### Locating the biaxial strain in the (0001) plane at which BN (P6_3/mmc) reached the desired minimum direct gap

In this section, the biaxial strain in the (0001) plane was sought at which the minimum direct gap of BN (P6_3/mmc) reached 3.474 eV to within 0.010 eV. The runs were made with rev-vdW-DF2 in Quantum ESPRESSO. Only the settings -1.5, -0.75, 0, +0.75 and +1.5 % were open to calculation.

A first run was made at 0 %. It gave 3.528 eV.

As the result lay above the target and the direction was not yet known, a second run was made at -0.75 %. This gave 3.592 eV.

A linear estimate from the last two runs placed the target near +0.63 %. The run was made at the nearest available setting, +0.75 %, and gave 3.475 eV.

Since the value was within the tolerance, the search concluded, having required three runs in all.